Screening crystals that contain zinc for a specified band gap

Sought: one of 10 crystals that contain zinc with a band gap of 4.303 eV, within 0.200 eV. Candidates are calculated one at a time with optB86b-vdW in VASP 6.6.1. The structures used here were relaxed with PBE+D3(BJ) in advance.

Known mean atomic mass of the candidates:

| candidate | structure | mean atomic mass (u) |
|---|---|---|
| ZnCd2Cl6 | C2/m | 55.9 |
| ZnCdSn2O4 | P4/nmm | 59.9 |
| ZnGeBr6 | R3 | 77.2 |
| ZnCuSn2O4 | P4/nmm | 53.8 |
| Mg2ZnCdCl8 | P-1 | 42.5 |
| MgZnSn2O4 | P4/nmm | 48.9 |
| MgZnCl4 | C2/m | 38.6 |
| ZnHgSn2O4 | P4/nmm | 70.9 |
| ZnWO4 | C2/c | 52.2 |
| ZnCdCl4 | C2/m | 53.3 |

The choice is guided by earlier results for crystals that contain zinc: a higher mean atomic mass usually comes with a smaller band gap.

The first candidate is ZnGeBr6, with a band gap of 1.289 eV.

The result lies below the target, so ZnCd2Cl6 is tried next, as its mean atomic mass is lower (55.9 u). It gives 3.472 eV.

Following a linear estimate, the target should lie at a mean atomic mass of about 47.8 u. No remaining crystal is closer to this than MgZnSn2O4, at 48.9 u. Its result is 1.402 eV.

Contrary to the rule of thumb, the result for MgZnSn2O4 moved away from the target, which shows that mean atomic mass is not all that counts. As the value was below the target, MgZnCl4 was calculated next, having a lower mean atomic mass, 38.6 u. It gave 4.323 eV.

This meets the target within the tolerance, so the search ends here with this crystal.